Band gap among crystals that contain hafnium

Out of 13 crystals that contain hafnium, which one has a band gap of 3.98 eV (within 0.20 eV)? To find out, we calculated the band gap for the candidates one after the other, using HSEsol in VASP 6.6.1. The geometries were relaxed first, using PBEsol, and then kept fixed for these calculations.

The known mean atomic mass values of the candidates are these:

```
candidate  structure  mean atomic mass (u)
HfTiO4          P2/c                  48.4
HfTiO4        P2_1/m                  48.4
ZrHfSe2S2         C2                  82.0
Sr2HfTiO6     P4/mcc                  49.8
HfWO4         P4/mmm                  71.1
HfTiO4         P-4m2                  48.4
HfO2          P3_121                  70.2
Y2HfSiO7          Cm                  45.1
HfSe       NiAs type                 128.7
ZrHfSn2O8      P-4m2                  52.9
HfTiSn2O8      I-42m                  49.3
Hf2SiGeO8      I-4m2                  48.8
Zr2HfTiO8      I-42m                  44.7
```

To pick candidates, we used a trend from earlier results for crystals that contain hafnium. There, a higher mean atomic mass mostly comes with a smaller band gap.

1. The first candidate is HfSe, and its band gap comes out as 0.00 eV.
2. The value is below the target, so we picked HfWO4, which has a lower mean atomic mass (71.1 u). Its result is 0.00 eV.
3. This is too low, so next we tried a crystal with a lower mean atomic mass: Zr2HfTiO8, whose mean atomic mass is 44.7 u. It gives 5.04 eV.
4. Drawing a straight line through the two latest results, we expect the target near a mean atomic mass of 50.3 u. The closest remaining candidate is Sr2HfTiO6 at 49.8 u, which gives 4.13 eV.

Since this is within the tolerance of the target, we can stop here.